Hf8C5 (R-3m) with the share of Hf replaced by Ta varied to match a required maximum zone-centre vibration frequency

We wanted to find the share of Hf replaced by Ta at which the maximum zone-centre vibration frequency of Hf8C5 (R-3m) came to 589 cm⁻¹, within 4 cm⁻¹, and answered this with MACE-MPA-0 calculations in MACE 0.3.16. Only 12.5, 62.5, 87.5 and 100 % were open to calculation, so the answer had to be chosen from among these values.

The search started with a run at 62.5 %, which gave 634 cm⁻¹. The value was too high. Since one run could not tell us the direction, we tried 12.5 % next and obtained 587 cm⁻¹. This was within the tolerance of the target, and the search ended after two runs.